Using FLEUR with PBE, 11 crystals that contain cadmium are screened one at a time for a band gap of 1.27 eV, within 0.08 eV. Listed below is the mean atomic mass of each candidate, known in advance.

| candidate | structure | mean atomic mass (u) |
|---|---|---|
| CdZnS2 | P3m1 | 60.48 |
| MgZnCd4O6 | Cm | 52.94 |
| CaCd2Ag4Sn | R-3m | 101.89 |
| HgCdSe2 | P-4m2 | 117.74 |
| ZnCdTe2 | P3m1 | 108.25 |
| CdCo2O4 | spinel | 42.04 |
| MgCdS2 | P3m1 | 50.21 |
| CdHgPCl | P3m1 | 94.86 |
| ZnCdSe2 | Pmc2_1 | 83.93 |
| CsCdF3 | cubic perovskite | 60.46 |
| Hf2Cd | I4/mmm | 156.46 |

Within crystals that contain cadmium, the mean atomic mass and the band gap have tended to move in opposite directions: those with a higher mean atomic mass mostly have a smaller band gap. This informs the choice. The first candidate is MgCdS2, and its band gap comes out as 1.92 eV. The value is above target. A higher mean atomic mass should help, so CdZnS2 (mean atomic mass 60.48 u) was run next and gives 1.32 eV. The crystal meets the requirement, so no further candidates are checked. Total: two runs.